Among 13 crystals that contain sodium, we look for one whose band gap equals 1.06 eV within 0.10 eV. VASP 6.6.1 calculates the band gap at the PBEsol level for one candidate at a time. The following table gives the formation energy of the candidates, taken from earlier calculations.

| candidate | structure | formation energy (eV/atom) |
|---|---|---|
| NaZr2BiO6 | P4/mmm | -2.57 |
| NaHgBr2 | R-3m | -0.87 |
| Na3LiH4 | Pm-3m | -0.23 |
| Na3SbAs2Br2 | Fmm2 | -0.60 |
| Na2Sb2Te3Se | Pm | -0.48 |
| NaLi3PbO4 | P-1 | -1.59 |
| Na2MgF4 | I4/mmm | -3.06 |
| NaBr2Cl | P4/mmm | -0.95 |
| NaHgSb | P6_3/mmc | -0.23 |
| Na4MgAg | I422 | 0.05 |
| Na6CdBr8 | Fm-3m | -1.54 |
| NaAlSi | half-Heusler | 0.09 |
| NaLaTi2O6 | P4/mmm | -3.17 |

For crystals that contain sodium, earlier results link a higher formation energy to a smaller band gap in most cases, and the search follows this trend.

First, NaZr2BiO6 yields 1.85 eV.

To bring the value down, we pick a crystal with a higher formation energy, NaLi3PbO4 at -1.59 eV/atom. It gives 1.47 eV.

A linear estimate places the target at about -0.53 eV/atom in formation energy, so we run Na2Sb2Te3Se, whose formation energy of -0.48 eV/atom is nearest. The result is 0.66 eV.

Fitting a straight line to the last two points gives a formation energy of roughly -1.03 eV/atom. Of the remaining crystals, NaBr2Cl comes closest at -0.95 eV/atom. It yields 1.05 eV.

This crystal fits the target of 1.06 eV, and the search stops here.